For GeC (wurtzite), we ask which thickness of a hydrogen-capped film with (10-10) faces gives an electron affinity of 1.531 eV, with a tolerance of 0.005 eV, and answer it with revPBE+D3(BJ) runs in CP2K. The geometries used here come from earlier relaxations with PBE. Runs can be performed at 8.4, 11.3, 14.1 and 16.9 Å, but not at any intermediate setting.

The first calculation, at 11.3 Å, yields 1.501 eV. This is too low, and one run does not show which way to go, so we try 14.1 Å, which gives 1.531 eV. This is within the tolerance, so the search ends here after two runs.